The question here is which of 13 crystals that contain fluorine has a band gap of 6.471 eV, within 0.200 eV. The band gap is calculated with HSE06@PBE in GPAW, one candidate at a time. These values were computed on structures that had already been relaxed with r2SCAN.

The mean atomic mass of each candidate is already known and is listed below.

| candidate | mean atomic mass (u) |
|---|---|
| K3SiF7 (P4/mbm) | 25.31 |
| BiOF (P4/nmm) | 81.33 |
| Mg6CdHgF16 (C2/m) | 31.78 |
| Cs2ZrF6 (Fm-3m) | 52.34 |
| InF3 (R-3c) | 42.95 |
| K2NaAlF6 (Fm-3m) | 24.22 |
| Tl6SiGeF14 (Cmmm) | 72.41 |
| CdSnF6 (R-3) | 43.14 |
| Cs2PdF6 (Fm-3m) | 54.03 |
| ZnF2 (fluorite) | 34.46 |
| SnPbCl2F2 (P4mm) | 72.47 |
| CsKF2 (P4/mmm) | 52.50 |
| PbClF (P4/nmm) | 87.22 |

The choice was guided by earlier results for crystals that contain fluorine, where those with a higher mean atomic mass mostly had a smaller band gap.

1. The first candidate was K2NaAlF6, with a band gap of 9.491 eV.
2. That is too high, so the next candidate has a higher mean atomic mass: Cs2PdF6, with 54.03 u. It gave 4.495 eV.
3. A straight line through the last two results puts the target at a mean atomic mass of about 42.24 u. Of the candidates left, InF3 comes nearest, at 42.95 u, and it gave 6.356 eV.

That matches the target of 6.471 eV within the tolerance, so this is the crystal I was looking for. It took three runs to find it.